Candidates: 12 crystals that contain tantalum. Target density of states near the Fermi level 1.3 states/eV per atom ± 0.1 states/eV per atom. One calculation per candidate, PBEsol, SIESTA. From earlier calculations, volume per atom is already available for each candidate:

| candidate | structure | volume per atom (Å³) |
|---|---|---|
| HfTaSi | P3_212 | 17.293 |
| Ta3CN2 | Amm2 | 11.474 |
| Ti2TaCo3 | P4/mmm | 12.902 |
| TiTaW2 | Pmmm | 16.102 |
| YTaN2 | P6_3/mmc | 11.875 |
| TaCu | P4/mmm | 14.426 |
| Ti2Ta3C5 | C2/m | 10.601 |
| Ta2WN3 | P-62m | 11.087 |
| MgTaPt2 | P4/mmm | 15.601 |
| Ba2TiTaO6 | Fm-3m | 13.070 |
| TaC | R-3m | 13.392 |
| Ta3Sn | Pm-3n | 18.292 |

For crystals that contain tantalum, earlier results give a trend: where the volume per atom is larger, the density of states near the Fermi level is mostly higher. The choice of candidates follows this.

1. The first candidate, MgTaPt2, gives 0.4 states/eV per atom.
2. Below target, so larger volume per atom next: HfTaSi, volume per atom 17.293 Å³, gives 0.7 states/eV per atom.
3. To bring the result up, Ta3Sn is calculated next, with a larger volume per atom of 18.292 Å³. It gives 1.2 states/eV per atom.

Accepted as the crystal looked for. Total: three runs.